Calculations with RPBE, run in GPAW 26.7.0, are used here to find the share of S replaced by Te that brings the lattice parameter a of GeS (rock salt) to 5.47 Å within 0.03 Å. Not every setting is open to calculation. Runs can be carried out at 0, 25, 50, 75 and 100 % only.

The first run, at 100 %, gives 6.05 Å.

With the first run at a limit of the range and its value too high, the remaining candidates all lie on one side. Trying 75 % next gives 5.94 Å.

That was a move in the right direction, only too short. A run further on, at 25 %, yields 5.67 Å.

Closer, but not close enough. Pushing on to 0 % gives 5.48 Å.

That meets the target within the tolerance, so no further runs are needed.